At which biaxial strain in the (001) plane does the band gap of GeSn3O8 (C2/m) come to 0.771 eV, within 0.040 eV? We answer this with revTPSS runs in VASP. We take structures that were relaxed beforehand with PBEsol, not with the method of these calculations. The setup allows runs at -3, -1.5, 0, +1.5 and +3 % and at no other settings.

Starting point 0 %. Result: 1.088 eV. Above target, direction unknown. Second run at -1.5 %: 1.322 eV. The linear estimate from the last two runs points to +2.0 %. We run at +1.5 %, the closest setting we have, and get 0.908 eV. We fit a straight line to the last two runs, which hits the target near +2.5 %. The run at +3 %, closest to that, gives 0.750 eV. This meets the target of 0.771 eV, so no further runs are needed.